Problem: find one of 9 crystals that contain phosphorus with a maximum zone-centre phonon frequency without LO shift of 397 cm⁻¹, allowing 10 cm⁻¹. Calculations use r2SCAN+D3(BJ)-ATM in the unnamed code, one candidate at a time. The candidates and their known mean atomic masses:

| candidate | structure | mean atomic mass (u) |
|---|---|---|
| SrHgPI | Pmm2 | 111.52 |
| MgCdSn2P4 | I-4 | 62.25 |
| AlP | wurtzite | 28.98 |
| AlIn3P4 | P-43m | 61.92 |
| NbPO4 | Cmcm | 31.31 |
| Al5GaP6 | P31m | 32.54 |
| GaAlP2 | P3m1 | 39.66 |
| Al3AsP2 | Imm2 | 36.30 |
| Al2PN | R3m | 24.74 |

Among crystals that contain phosphorus, a higher mean atomic mass mostly goes with a lower maximum zone-centre phonon frequency without LO shift, according to earlier results. The search uses this rule.

The first run concerns Al5GaP6 and gives 446 cm⁻¹. The result exceeds the target. We therefore choose GaAlP2, whose mean atomic mass is higher (39.66 u), and obtain 446 cm⁻¹. The value exceeds the target, so the choice moves to a higher mean atomic mass. AlIn3P4 (61.92 u) gives 401 cm⁻¹. Since this agrees with the target 397 cm⁻¹, the crystal sought has been found.